Matching a desired ionisation energy within films with (100) faces that contain selenium

This study searches 14 films with (100) faces that contain selenium for an ionisation energy of 3.929 eV within 0.080 eV. Each candidate is evaluated in turn with PBEsol as implemented in VASP 6.6.1. Previously computed values of the band gap are collected for all candidates in the following table.

```
candidate         crystal structure    film  band gap (eV)
Cd5SeS4(100)                   Imm2   8.3 Å            1.6
RbLiSe(100)                  P4/nmm  20.5 Å            2.2
SnPb3Te2Se2(100)               C2/m  14.4 Å            0.3
Hg3SeS2(100)                  I-4m2   4.2 Å            1.1
Sn2SeS(100)                  Pmn2_1   4.1 Å            0.8
Mg3Se2S(100)                  I-4m2   6.2 Å            2.6
ZnCd2SeS2(100)                I-4m2   6.1 Å            1.5
Bi2Se2O(100)                 P4/nmm   8.1 Å            0.8
Pb4TeSe2S(100)               I4/mmm  12.3 Å            0.6
Zn5TeSeS3(100)                 Imm2   5.9 Å            1.4
PdSeS(100)                   Pca2_1   5.8 Å            0.7
Zn2CdSeS2(100)                 Imm2   7.9 Å            1.9
ZrSe2(100)                   Pca2_1  13.3 Å            0.8
LiGaSeS(100)                 Pmn2_1   7.8 Å            2.1
```

For films with (100) faces that contain selenium, earlier data suggest that the ionisation energy is mostly higher where the band gap is larger, which is used to direct the search.

We begin with Zn5TeSeS3(100), for which the ionisation energy is 5.110 eV.

The result is above the target, so SnPb3Te2Se2(100), with a smaller band gap of 0.3 eV, is calculated next and gives 3.976 eV.

This crystal therefore meets the criterion of 3.929 eV, and the search concludes after two runs.